### Matching a desired Young's modulus across crystals of three elements

Calculations with the unnamed code at the r2SCAN+SOC level are applied to 8 crystals of three elements, one at a time, to find a crystal whose Young's modulus is 178 GPa within 6 GPa. The mean nearest-neighbour distance of each candidate is known from earlier calculations and is listed in the following table.

| candidate | mean nearest-neighbour distance (Å) |
|---|---|
| AlIn3N4 (Pm) | 2.021 |
| PdMoSi2 (P4/mmm) | 2.594 |
| Ga7Sb3As4 (R3) | 2.499 |
| Y2InPb5 (I4/mmm) | 3.382 |
| Na2CdGe (F-43m) | 3.009 |
| Ga3In2As5 (C2) | 2.493 |
| Ga4PN3 (P-43m) | 2.033 |
| Cs2SnBr6 (Fm-3m) | 2.910 |

For crystals of three elements, earlier results show that the mean nearest-neighbour distance and the Young's modulus mostly move in opposite directions, with a larger mean nearest-neighbour distance usually coinciding with a lower Young's modulus, and the search made use of this. The first candidate is Cs2SnBr6, whose Young's modulus comes out as 16 GPa. As the result falls short of the target, the search turns to a crystal with a smaller mean nearest-neighbour distance, namely AlIn3N4 (2.021 Å), and obtains 179 GPa. The crystal thus satisfies the requirement, and the search concluded after two runs.